Which of 12 crystals that contain niobium has a degree of spin polarisation near the Fermi level of 63.27 %, within 3.00 %? The degree of spin polarisation near the Fermi level is calculated with PBE in Quantum ESPRESSO 7.5, one candidate at a time. These calculations use structures that had already been relaxed with PBEsol.

Below, each candidate is listed with its mean atomic mass, which is known beforehand.

| candidate | mean atomic mass (u) |
|---|---|
| Nb2VN3 (Immm) | 46.5 |
| TiNbO4 (P-4m2) | 34.1 |
| NbFe (Cmmm) | 74.4 |
| Ti2NbO6 (C222) | 31.6 |
| NbCrSe4 (Cmmm) | 76.8 |
| NbMoO5 (Amm2) | 38.4 |
| NbMnC (I-4m2) | 53.3 |
| NbVO4 (I-4m2) | 34.6 |
| NbVO4 (P-4m2) | 34.6 |
| NbCrS4 (Cmmm) | 45.5 |
| Hf2Nb2CrN5 (I4/mmm) | 66.5 |
| NbMn (Cmmm) | 73.9 |

Earlier results for crystals that contain niobium show that those with a higher mean atomic mass mostly have a lower degree of spin polarisation near the Fermi level. This guides the choice. We begin with NbMnC. Its degree of spin polarisation near the Fermi level comes out as 24.05 %. Too low. A lower mean atomic mass should help, so the next candidate is Ti2NbO6, with a mean atomic mass of 31.6 u. It gives 61.20 %. The search is therefore complete after two runs, and this crystal is the answer.